We calculate the energy of the first bright exciton of 15 crystals of three elements one by one with G0W0+BSE in VASP until one reaches 8.609 eV within 0.200 eV. The calculations start from crystal structures relaxed with r2SCAN. For each candidate, the refractive index at 589 nm with excitons is already known from earlier calculations:

| candidate | structure | refractive index at 589 nm, with excitons |
|---|---|---|
| RbReO4 | I4_1/a | 1.66 |
| CaMoO4 | I4_1/a | 1.98 |
| SrWO4 | I4_1/a | 1.87 |
| ZrSiO4 | I4_1/amd | 1.99 |
| BaWO4 | I4_1/a | 1.83 |
| CaWO4 | I4_1/a | 2.03 |
| Li2ZrF6 | P-31m | 1.52 |
| Ca2MgO3 | P-3m1 | 1.87 |
| CaTiO3 | R3c | 2.25 |
| LiAlO2 | I4_1/amd | 1.72 |
| SbNO | Cc | 2.23 |
| WSnO5 | C2 | 2.22 |
| MgV2O6 | C2/m | 2.07 |
| TiZnO3 | R-3 | 2.24 |
| BaCN2 | R-3m | 1.83 |

Earlier results establish a rule that holds for crystals of three elements: as the refractive index at 589 nm with excitons rises, the energy of the first bright exciton mostly falls. This rule steers the search.

1. We begin with CaMoO4, which gives 4.606 eV.
2. Since the result is too low, the next candidate has a lower refractive index at 589 nm with excitons. We choose Li2ZrF6 (1.52) and obtain 8.514 eV.

This crystal is the one the search looks for, so it ends here.